Matching a required maximum zone-centre phonon frequency without LO shift within crystals that contain niobium

The maximum zone-centre phonon frequency without LO shift is to be calculated, candidate by candidate, for 8 crystals that contain niobium until one matches 213.4 cm⁻¹ within 20.0 cm⁻¹. All runs use PW91 in SIESTA. Each candidate's mean atomic mass, known in advance, is given in the table.

| candidate | structure | mean atomic mass (u) |
|---|---|---|
| NbP | WC type | 62 |
| NbMoN2 | P-6m2 | 54 |
| Sr2TiNbS6 | P4/mmm | 51 |
| TaNbBi2 | Imm2 | 173 |
| NbC | rock salt | 52 |
| NbRuO4 | Cmmm | 43 |
| NbRu6Mo | P4/mmm | 99 |
| Sr2NbSnO6 | P4/mmm | 48 |

Guided by earlier results for crystals that contain niobium, in which the maximum zone-centre phonon frequency without LO shift is mostly lower where the mean atomic mass is higher, the search proceeds accordingly.

We start with NbC, which gives 519.2 cm⁻¹.

This is too high, so a crystal with a higher mean atomic mass follows: TaNbBi2, with 173 u. It gives 202.5 cm⁻¹.

This crystal meets the target of 213.4 cm⁻¹ within the tolerance, so the search stops here.